## Determination of the pressure at which CdHg3Te2S2 (P4/mmm) attains a target density

The question addressed was at which pressure the density of CdHg3Te2S2 (P4/mmm) attains 9.1 g/cm³, within 0.1 g/cm³. It was answered by MACE-MPA-0 calculations performed with MACE. Runs are available at 0, 1.5, 3 and 6 GPa only.

Initially, 1.5 GPa was used, and 8.5 g/cm³ was obtained.

A value that is too low has been obtained up to this point. Since pressure raises the density, the setting 6 GPa is selected next, and the result is 9.1 g/cm³.

This lies within the tolerance, and the search is ended.